How the thickness of a film with (010) faces sets the minimum direct gap of Mg4Te3Se (Cm)

For Mg4Te3Se (Cm), we look for the thickness of a film with (010) faces that brings the minimum direct gap to 2.475 eV, allowing a tolerance of 0.020 eV. Each run is a PBE calculation in GPAW 26.7.0. We are restricted here to a fixed set of settings, namely 4.5, 6.8, 9 and 11.3 Å.

The first run, at 9 Å, gives 2.558 eV.
The result exceeds the target, and we do not yet know which way to go. So we try 4.5 Å, where the value is 2.955 eV.
The direction was wrong, so we go to the other side, to 11.3 Å. There the value is 2.482 eV.
This value is close enough to the target, so the search is finished.